Crystals of two elements: selection by effective hole mass

Using AM05 in VASP 6.6.1, the effective hole mass is calculated for candidates from a set of 11 crystals of two elements, one after another, until one reaches 0.16 mₑ within 0.02 mₑ. Earlier calculations give the minimum direct gap of each candidate, as listed in the following table.

```
candidate    structure  minimum direct gap (eV)
ZnTe       zinc blende                    1.260
CaS          rock salt                    3.064
CdSe       zinc blende                    0.559
Si3Ge             P3m1                    0.631
CdSb2           Pna2_1                    0.632
Si5Ge             Pmma                    0.613
BaSe         rock salt                    2.151
SrS          rock salt                    2.860
ZnTe          wurtzite                    1.282
NaI          rock salt                    3.649
Nb2O5             C2/m                    2.896
```

Earlier results for crystals of two elements show that those with a larger minimum direct gap mostly have a larger effective hole mass. This guides the choice of candidates.

The calculation for BaSe, the first candidate, gives 0.48 mₑ. The result lies above the target, so the search turns to ZnTe (wurtzite), whose minimum direct gap of 1.282 eV is smaller. Its calculated value is 0.23 mₑ. Drawing a straight line through the two most recent results points to a minimum direct gap near 1.039 eV. Among the crystals left, ZnTe (zinc blende), at 1.260 eV, is nearest, and its result is 0.19 mₑ. This is too high, so the next candidate should have a smaller minimum direct gap: CdSb2, with 0.632 eV. It gives 0.35 mₑ. With CdSb2, the result moves away from the target rather than toward it. The minimum direct gap is evidently not all that counts, and further candidates are needed. Because the last result is too high, the search moves to a crystal with a smaller minimum direct gap, namely CdSe (0.559 eV). The result is 0.15 mₑ. This crystal meets the target of 0.16 mₑ within the tolerance, and the search ends after five runs.